**Share of P replaced by N and the volume per atom of GaP (zinc blende)**

Target: a volume per atom of 17.794 Å³ ± 0.400 Å³ for GaP (zinc blende), by adjusting the share of P replaced by N. Calculations: PBEsol, Quantum ESPRESSO. The calculations can be run at 0, 25, 50, 75 and 100 % and at no other settings.

The search begins at 0 %, with a result of 20.069 Å³.

25 % is tried next and gives 17.594 Å³. It was the only direction left, because the first run used an extreme setting and its value was too high.

The result lies within the tolerance, and the search ends after two runs.

An interpolation between the runs puts the exact value of 17.794 Å³ at about 23.0 %.